The task is to find which of 14 crystals of space group C2/m that contain tin reaches a longitudinal speed of sound of 4.357 km/s ±0.200 km/s. Candidates are run one by one with SevenNet-l3i5 in SevenNet. Each candidate's mean atomic mass is known in advance:

<table>
<tr><th>candidate</th><th>mean atomic mass (u)</th></tr>
<tr><td>MgAl4SnO8</td><td>27.1</td></tr>
<tr><td>Ag3Au5Sn8</td><td>141.1</td></tr>
<tr><td>Al4CdSnO8</td><td>33.4</td></tr>
<tr><td>Co2NiSn2S2</td><td>68.3</td></tr>
<tr><td>Sr2RuSnO6</td><td>49.1</td></tr>
<tr><td>Ca2SnTeO6</td><td>42.2</td></tr>
<tr><td>NiCuAg2Sn4</td><td>101.6</td></tr>
<tr><td>ZnAl4SnO8</td><td>30.0</td></tr>
<tr><td>Cu5AuSn6</td><td>102.2</td></tr>
<tr><td>NiCuPd2Sn4</td><td>101.2</td></tr>
<tr><td>FeRu5Sn6</td><td>106.1</td></tr>
<tr><td>Sn2Te5</td><td>125.1</td></tr>
<tr><td>HfTiSn2O8</td><td>49.3</td></tr>
<tr><td>CdSnO3</td><td>55.8</td></tr>
</table>

Earlier results for crystals of space group C2/m that contain tin show that a higher mean atomic mass mostly goes with a lower longitudinal speed of sound, which guides the choice here. First up: HfTiSn2O8, giving 6.787 km/s. Since the value is too high, the next candidate is NiCuPd2Sn4, whose mean atomic mass is higher (101.2 u). Result: 3.617 km/s. Too low. A lower mean atomic mass should help, so the next candidate is Co2NiSn2S2, with a mean atomic mass of 68.3 u. It gives 4.104 km/s. Fell short. Next, CdSnO3, whose mean atomic mass is lower at 55.8 u, gives 4.529 km/s. CdSnO3 does it, with 4.529 km/s against the target of 4.357 km/s. Total: four runs.